Elastic constant C44 across crystals of the CsCl type and choice of a crystal with the wanted value

Here the question is which of 13 crystals of the CsCl type reaches an elastic constant C44 of 20.28 GPa within 3.00 GPa, answered by calculating one candidate at a time with PBE in VASP 6.6.1.

From earlier calculations, the mean nearest-neighbour distance is already known for every candidate. These values are collected below.

| candidate | mean nearest-neighbour distance (Å) |
|---|---|
| TiCu | 2.67 |
| CoSi | 2.41 |
| TiAg | 2.84 |
| MnCd | 2.86 |
| FeRu | 2.56 |
| TiZn | 2.72 |
| SrTl | 3.57 |
| MgTi | 2.91 |
| TiAu | 2.83 |
| KCl | 3.32 |
| ScAl | 2.93 |
| AlPd | 2.66 |
| TiPd | 2.75 |

In earlier results for crystals of the CsCl type, a larger mean nearest-neighbour distance usually came with a lower elastic constant C44. Candidates were selected with this in mind. The first candidate is TiCu, with a calculated elastic constant C44 of 67.45 GPa. The value lies above the target. The search therefore moves to ScAl, whose mean nearest-neighbour distance of 2.93 Å is larger, and obtains 87.54 GPa. This step, to ScAl, took the result away from the target despite the rule of thumb, and the mean nearest-neighbour distance is therefore not all that matters. As the value is above the target, SrTl is chosen next for its larger mean nearest-neighbour distance of 3.57 Å, and it gives 21.72 GPa. This crystal is therefore the one sought, and the search ends here.